The question here is at which pressure the mean nearest-neighbour distance of Mg2ZnO3 (Pmmm) reaches 2.0951 Å, within 0.0010 Å. Calculations with rigid-ion Morse in LAMMPS answer it. Since the calculations can only be done at 0, 1.5, 3, 4.5 and 6 GPa, the question really comes down to which of these settings gets closest.

Starting at 0 GPa, the value is 2.1011 Å.
The current result is too high, and pressure usually brings the atoms closer together. Putting those two together, the next setting to try was 3 GPa. It gave 2.0898 Å.
If the value changed linearly, the target would be reached near 1.6 GPa. So the next run is at 1.5 GPa, the nearest setting available, giving 2.0953 Å.
Since this is within the tolerance, the search is finished, with three runs in total.